**Search for a specific band gap among crystals of space group Imm2**

The aim was to find, among 14 crystals of space group Imm2, a crystal whose band gap is 3.70 eV to within 0.10 eV. Each candidate was calculated separately using HSEsol in VASP. The geometries used here come from an earlier relaxation with PBE. The mean atomic mass of each candidate is already known and is listed below.

| candidate | mean atomic mass (u) |
|---|---|
| SiGe | 50 |
| ScAlInN3 | 38 |
| SrAl2PbO6 | 44 |
| Na2Bi2SO3 | 68 |
| MnCd4Te5 | 114 |
| SrAl2SnO6 | 36 |
| Cs2SnI4Br2 | 117 |
| MgZn4Te4Se | 88 |
| ScAlGaN3 | 31 |
| SrTiAl2O6 | 29 |
| AlB2N3 | 15 |
| SrZrAl2O6 | 33 |
| TiSi2SnO8 | 29 |
| ZrTiPb2O6 | 65 |

For crystals of space group Imm2, previous results indicate that the mean atomic mass and the band gap tend to move in opposite directions: where the mean atomic mass is higher, the band gap is mostly smaller. This informs the order of candidates.

1. Starting with AlB2N3, the result is 4.26 eV.
2. The value is too high. Moving to a higher mean atomic mass, the next candidate was SrTiAl2O6, with 29 u, and it gave 3.66 eV.

With this result, the crystal sought has been found, after two runs.